Among 13 crystals of space group Cm, we looked for one with a formation energy of -2.9667 eV/atom, within 0.0700 eV/atom. The formation energy was calculated with r2SCAN in VASP, candidate by candidate.

Earlier calculations gave the mean nearest-neighbour distance of each candidate. The table lists them.

```
candidate      mean nearest-neighbour distance (Å)
Ta3Nb4VN8                                    2.189
Sc2AlGaS6                                    2.382
Ge6SnPbTe8                                   2.841
SiGe9Sn2                                     2.469
Ge3Sb2Te3Se2S                                2.632
CaNbVO6                                      1.854
Al4AsN3                                      1.969
Si5Ge6Sn                                     2.412
MgZnSe2                                      2.485
Pb2Sb2Te3S2                                  2.779
Al5GaAs5P                                    2.429
Zr7HfC3N5                                    2.287
TaWMoP3                                      2.461
```

For crystals of space group Cm, earlier data linked mean nearest-neighbour distance and formation energy. A larger mean nearest-neighbour distance mostly came with a higher formation energy. That guided which candidate we tried. Ge3Sb2Te3Se2S was calculated first. The formation energy was -0.0820 eV/atom. That was too high. So a crystal with a smaller mean nearest-neighbour distance came next: CaNbVO6, with 1.854 Å. It gave -2.9900 eV/atom. That was within the tolerance, so this crystal was the one sought. No more crystals were tried.